Using PET-OMat-S in UPET 0.3.1, we look for the strain along [001] under uniaxial stress that gives V7Ru (I4/mmm) a density of 7.22 g/cm³, within 0.01 g/cm³. Calculations are available only at the following settings: -4.5, -3, -1.5 and 0 %.

The search starts at 0 %, where the calculation gives 7.10 g/cm³. It helps here to recall that stretching a crystal usually lowers its density. The value obtained so far is too low, so the next run uses −3 %, on the side this indicates, and yields 7.18 g/cm³. By a linear estimate from the two latest runs the target lies at about −4.5 %, so the next run is made at −4.5 %, the nearest setting available. It gives 7.22 g/cm³. With 7.22 g/cm³ at −4.5 % the target is met, and the search ends after three runs.